Using VASP 6.6.1 with SCAN, density of states near the Fermi level is calculated candidate by candidate to find which of 13 crystals that contain niobium reaches 0.367 states/eV per atom within 0.050 states/eV per atom. Crystal structures were relaxed beforehand with r2SCAN. For every candidate, mean atomic mass is known in advance:

| candidate | mean atomic mass (u) |
|---|---|
| TiNbMo2Si4 (Pmm2) | 56 |
| NbWPC (Pmma) | 80 |
| Nb3Si (Pm-3n) | 77 |
| HfNb2CN2 (P3m1) | 67 |
| NbO2 (I4_1/amd) | 42 |
| ZrNb2 (cubic Laves) | 92 |
| Nb3Cu4 (I4/mmm) | 76 |
| HfNbWC3 (P3m1) | 82 |
| BaSrTiNbO6 (F-43m) | 46 |
| Nb2Se3 (P2_1/m) | 85 |
| NbWCO (Pmma) | 76 |
| NbFePb2O6 (P4/mmm) | 66 |
| TaNbVN3 (Amm2) | 61 |

Among crystals that contain niobium, a higher mean atomic mass has mostly gone with a higher density of states near the Fermi level in earlier results. The choice of candidates follows this trend.

The calculation for NbWCO comes first and returns 0.479 states/eV per atom.

Next is HfNb2CN2, whose mean atomic mass of 67 u is lower. Its result is 0.391 states/eV per atom.

Since this agrees with the target of 0.367 states/eV per atom, the search ends with this crystal.